Question: which strain along [001] under uniaxial stress gives Nb2O5 (C2/m) a volume per atom of 17.648 Å³, to within 0.020 Å³? Runs with the unnamed plane-wave code at the r2SCAN level settle it. The possible settings are 0, +1, +2 and +3 %, and no others.

The first run, at 0 %, gives 17.368 Å³. The current value is too low. Stretching a crystal usually gives it more volume, so +1 % is the next choice, and it gives 17.486 Å³.

A straight line through the last two runs reaches the target near +2.4 %. The nearest available setting, +2 %, gives 17.597 Å³. Still short of the target after the last step, we go further to +3 %, which yields 17.706 Å³. Between the neighbouring settings +2 % and +3 % the result passes 17.648 Å³, but neither lies within tolerance. The best available is +2 %, giving 17.597 Å³. A linear estimate places the target at about +2.5 %.